We looked among 13 crystals of space group R3m for one whose formation energy came to −0.90 eV/atom, within 0.06 eV/atom, calculating one candidate after another with PBEsol in VASP 6.6.1. The known mean atomic mass of the candidates is shown in the following table.

```
candidate    mean atomic mass (u)
In4SbAs2P                      95
Zn5Te2S3                       68
NaPTeSe                        65
CdSiPbTe4                     123
K2SeI3Br3                      86
Zn5SeS4                        53
AlFe4Pd2Bi                     84
ScInN2                         47
BaSrTi2O6                      42
Al2Ga3Sb2N3                    55
ScH3C3O6                       14
Hg2AsCl                       128
ZnRuP2                         57
```

Among crystals of space group R3m, a higher mean atomic mass had mostly gone together with a higher formation energy in earlier results. The search made use of this. First came Hg2AsCl, and its formation energy turned out to be −0.14 eV/atom. The value was too high, pointing to a lower mean atomic mass. The next candidate, In4SbAs2P with 95 u, gave −0.14 eV/atom. Too high, and the search moved to a lower mean atomic mass, choosing Zn5Te2S3 (68 u), which gave −0.58 eV/atom. Fitting a straight line to the two latest results gave a mean atomic mass of about 48 u. The nearest remaining candidate, ScInN2 with 47 u, yielded −0.87 eV/atom. This was the crystal in question, since its value lay within the tolerance of the target.